For Li8PbO6 (R-3), I want the biaxial strain in the (11-20) plane that puts the minimum direct gap at 2.832 eV, within 0.008 eV. The runs use PBEsol in VASP. The available settings are -3, -2, -1 and 0 %, and I have no runs between them.

At 0 %, the first result is 2.680 eV.

The first run uses the setting at one end of the range and gives a value that is too low. Only settings on one side remain, so −1 % comes next. It gives 2.737 eV.

A linear estimate gives about −2.7 %. The nearest setting to that is −3 %, where the result is 2.834 eV.

This falls within the tolerance, so I ended the search.